At which biaxial strain in the (100) plane does the volume per atom of Ti4Al3Mo (Cm) reach 15.793 Å³, to within 0.020 Å³? We answer this with r2SCAN calculations in VASP. Only the settings -3, -2, -1 and 0 % are available for runs.

The first run, at 0 %, gives 16.111 Å³. The current result is too high. We know that stretching a crystal usually gives it more volume, so we move to -2 %, and the value there is 15.792 Å³. The result lies within the tolerance, and the search is done after two runs.